The thickness of a film with (110) faces at which the electron affinity of Ga2AsP (I-42d) equals 4.97 eV, to within 0.04 eV, is found by calculations in the unnamed plane-wave code with PBEsol. Admissible settings: 5.9, 9.8, 13.7 and 17.7 Å. No intermediate values can be computed.

Starting at 9.8 Å gives 4.36 eV. Too low, direction unknown. Second run at 5.9 Å: 4.97 eV. The tolerance is met, so no further run is needed.